We look for a crystal with a defect formation energy of 2.38 eV within 0.06 eV among 12 selenium vacancies. Each candidate gets its own rev-vdW-DF2 calculation in VASP.

From earlier calculations we already know the maximum shift of a host atom of every candidate. The table collects these values.

```
candidate    crystal structure                                                defect  max. shift of a host atom (Å)
ZrPtSe2S2                 P3m1           Se vacancy (next to 3 Pt), cell of 23 atoms                            0.1
Nb2W2Te3Se5               P3m1            Se vacancy (site 3 of 5), cell of 35 atoms                            0.1
W2Se3S                  Pmn2_1            Se vacancy (site 2 of 3), cell of 23 atoms                            0.1
Ge3SnTe2Se2                R3m  Se vacancy (next to 3 Ge and 3 Sn), cell of 31 atoms                            0.2
BiSbTe2Se                  R3m            Se vacancy (6-fold site), cell of 29 atoms                            0.3
GeSe                      Pnma                          Se vacancy, cell of 31 atoms                            0.5
NbMoSe4                  P-6m2           Se vacancy (next to 3 Mo), cell of 23 atoms                            0.0
PtTeSe                    P3m1                          Se vacancy, cell of 26 atoms                            0.2
NbMo3Se8                 P-6m2            Se vacancy (site 4 of 4), cell of 35 atoms                            0.1
W2TeSe3                   C2/m            Se vacancy (site 3 of 3), cell of 23 atoms                            0.1
GeSb2Se4                   R3m           Se vacancy (next to 6 Sb), cell of 27 atoms                            0.2
GeBiSbSe4                  R3m  Se vacancy (next to 3 Ge and 3 Sb), cell of 27 atoms                            0.3
```

Among selenium vacancies, a larger maximum shift of a host atom mostly goes with a lower defect formation energy, according to earlier results. This guides our choice of candidates.

We start with the Se vacancy in W2Se3S, which gives 2.89 eV. Too high, so we turn to a larger maximum shift of a host atom and pick the Se vacancy in Ge3SnTe2Se2 (0.2 Å). The result is 2.38 eV. With this the target 2.38 eV is reached, and this crystal is our answer. The search uses two runs.